Using PBEsol in VASP, we calculate the density of GaTlTeSe (Fmmm) at several settings of the share of Tl replaced by Rb, looking for the one that gives 6.6 g/cm³ within 0.1 g/cm³. Runs are available at 0, 25, 50, 75 and 100 % and at no other settings.

The first run, at 0 %, gives 7.2 g/cm³.

The value from the first run, made at the end of the range, is too high. The remaining settings all lie on one side, so 25 % comes next. It yields 6.6 g/cm³. We are now close enough to the target of 6.6 g/cm³, and the search is complete after two runs.